At which isotropic strain does the volume per atom of MgSe (rock salt) hit 19.94 Å³, within 0.10 Å³? We find out by running LDA calculations in the unnamed plane-wave code. The choice is restricted to the settings we can actually run, which are -3, -2, -1.5, -1, -0.5, 0, +0.5, +1, +1.5, +2 and +3 %.

The first run, at 0 %, gives 19.59 Å³. So far the result is too low. We know that a stretched lattice has more volume per atom, so that points to +0.5 % as the next setting. It gives 19.88 Å³. That is inside the tolerance, so the search stops here after two runs.